This search asks which of 9 crystals of space group Pmn2_1 has a band gap of 3.32 eV, within 0.05 eV. We calculate the band gap with PBE0@PBE in GPAW, one candidate at a time. We take the crystal structures from relaxations carried out with r2SCAN.

The table below lists the mean atomic mass of each candidate, which is already known.

| candidate | mean atomic mass (u) |
|---|---|
| AlInAs2 | 73 |
| WSnO5 | 55 |
| Mg2ZnCdHg2Te6 | 116 |
| ZnAg2SnS4 | 66 |
| TaNbO5 | 51 |
| GaAlAs2 | 62 |
| Ag3PS4 | 60 |
| Ga2SeS | 63 |
| ZnCdTe2 | 108 |

For crystals of space group Pmn2_1, earlier results link a higher mean atomic mass to a smaller band gap in most cases, and the choice of the next candidate follows this trend. The first candidate is ZnAg2SnS4, with a band gap of 2.20 eV. That is too low, so the next candidate has a lower mean atomic mass: WSnO5, at 55 u. It gives 3.29 eV. This is the crystal the search looks for, so the search stops.